## A search over crystals that contain nickel for a chosen value of density

Among 13 crystals that contain nickel, we look for one with a density of 10.38 g/cm³, within 0.10 g/cm³. The density is calculated with MACE-MPA-0 in MACE for one candidate after another.

Before any calculation, we already know the mean atomic mass of each candidate, as listed below.

| candidate | structure | mean atomic mass (u) |
|---|---|---|
| SrNiCuAs2 | I-4m2 | 72 |
| Zr2AlIn2CdNi4 | Amm2 | 79 |
| NiRuSiGe | P4mm | 65 |
| Fe2Ni3Au3 | P-4m2 | 110 |
| Mn2Fe2Ni3Pd | Pmmm | 63 |
| ErFeNiSi2 | I-4m2 | 68 |
| Ni3Pd3Sb2 | I-4m2 | 92 |
| Ni4SiGe | R-3m | 56 |
| CeNi2Ge2 | I4/mmm | 81 |
| LaMg2Ni9 | R-3m | 60 |
| ZnNiRu2 | P4/mmm | 82 |
| CoNi2Pd | P3m1 | 71 |
| Fe3Co2Ni7 | Pmmm | 58 |

For crystals that contain nickel, earlier results suggest that mean atomic mass and density mostly rise together. A candidate with a higher mean atomic mass is therefore likely to have a higher density, and we choose accordingly.

Our first candidate, SrNiCuAs2, has a density of 6.45 g/cm³. We fall short of the target, so the next candidate is Fe2Ni3Au3, with a higher mean atomic mass of 110 u. Its result is 13.05 g/cm³. By a straight-line estimate, we want a mean atomic mass of about 95 u. The remaining candidate closest to this is Ni3Pd3Sb2, at 92 u, and it gives 10.32 g/cm³. This is the crystal we were looking for, and the search ends here after three runs.